## A target work function among films that contain silver

Among 11 films that contain silver, we look for one whose work function is 4.76 eV, to within 0.03 eV. Each candidate is calculated in turn with PBE, using GPAW. The following table gives, for each candidate, the mean nearest-neighbour distance obtained in earlier calculations.

```
candidate       crystal structure                     film  mean nearest-neighbour distance (Å)
In4CuAg(100)                 I422                   13.7 Å                                2.805
ScAg(110)               CsCl type                   12.2 Å                                2.909
Cd3Ag2(001)                     –  11 Å, Ag at the surface                                2.937
LiCdAg2(110)              Heusler                    7.0 Å                                2.777
CoAgAs4(11-20)               R-3m                    4.2 Å                                2.403
Y3Ag2(100)                 P4/mbm                   12.5 Å                                2.994
In2Ag(0001)                     –   7 Å, In at the surface                                2.913
Li2TiAg3(110)                   –  13 Å, Ti at the surface                                2.743
TaAl8Ag4(001)                   –   8 Å, Ag at the surface                                2.699
In2Ag3(0001)                    –  12 Å, In at the surface                                2.917
LiInAg2(110)              Heusler                    9.4 Å                                2.810
```

Among films that contain silver, a larger mean nearest-neighbour distance has mostly gone together with a smaller work function in earlier results, and the search makes use of this.

The first candidate is In2Ag3(0001), whose work function comes out as 3.82 eV.

Too low. Following the rule of thumb, we choose TaAl8Ag4(001), whose mean nearest-neighbour distance of 2.699 Å is smaller, and find 4.44 eV.

The result lies below the target. We therefore turn to a crystal with a smaller mean nearest-neighbour distance, namely CoAgAs4(11-20) (2.403 Å), and obtain 4.76 eV.

The calculation for CoAgAs4(11-20) gives 4.76 eV, which meets the target. In all, three runs were needed.